## Searching among crystals with the wurtzite structure for a particular effective hole mass

Using PBE+D3(BJ) in GPAW 26.7.0, I searched 8 crystals with the wurtzite structure for an effective hole mass of 1.0 mₑ, within 0.1 mₑ, one calculation at a time.

Here is the minimum direct gap of each candidate, as found in earlier calculations.

```
candidate  minimum direct gap (eV)
ZnO                           0.77
MgTe                          2.60
CdTe                          0.79
GaP                           1.36
CdSe                          0.63
MgO                           3.52
GaN                           1.72
GaAs                          0.39
```

Earlier results offer a useful hint for crystals with the wurtzite structure. Those with a larger minimum direct gap mostly also have a larger effective hole mass, so I chose with that in mind.

I began with GaN and got 0.4 mₑ.

That is too low, so next comes a crystal with a larger minimum direct gap: MgO, with 3.52 eV. It gives 1.0 mₑ.

That value is what I was looking for, so the search ends with this crystal.